The task is to find, among 12 crystals that contain tantalum, one whose elastic constant C44 is 69 GPa, within 6 GPa. I calculate candidates one by one with PET-OMat-S in UPET. The formation energy of each candidate is known from earlier calculations and appears in the table below.

| candidate | structure | formation energy (eV/atom) |
|---|---|---|
| TaSi5C6 | P3m1 | -0.135 |
| Ta6NiGe2 | P-62m | -0.263 |
| TaCoSn | half-Heusler | -0.273 |
| Ta2VC3 | P-3m1 | -0.565 |
| Ta2NbV3N6 | P-6 | -1.082 |
| Ta2Nb2CN2 | I-4m2 | -0.833 |
| Ta2Nb2WB5 | R-3m | -0.552 |
| Ta3Mo3Si2C4 | P3m1 | -0.388 |
| TiTaSi | P3_212 | -0.408 |
| HfTaVC3 | P3m1 | -0.688 |
| TaNbMo2 | Heusler | -0.136 |
| Ta5Mo3 | R32 | -0.019 |

Earlier results for crystals that contain tantalum show that those with a higher formation energy mostly have a lower elastic constant C44, and I use that to guide the choice. The first candidate is TaNbMo2, with an elastic constant C44 of 41 GPa. The value is too low. Next is TaCoSn, with a lower formation energy of -0.273 eV/atom, and it gives 66 GPa. This meets the target 69 GPa within the tolerance, and the search ends with this crystal.